We determine, with PET-OMAD-S in UPET 0.3.1, the biaxial strain in the (0001) plane at which Cd2AsCl (R3m) attains a maximum zone-centre phonon frequency without LO shift of 210.6 cm⁻¹ to within 0.1 cm⁻¹. Calculations are available only at 0, +0.8, +1.6 and +2.4 %.

The first run, at 0 %, gives 221.7 cm⁻¹. The first run, at an extreme setting, gave a value too high, so only settings on one side remain. +1.6 % is next and gives 210.9 cm⁻¹. The direction is right, the step too small. At +2.4 %, further on, the result is 210.6 cm⁻¹. With this result within tolerance, the search for 210.6 cm⁻¹ ends.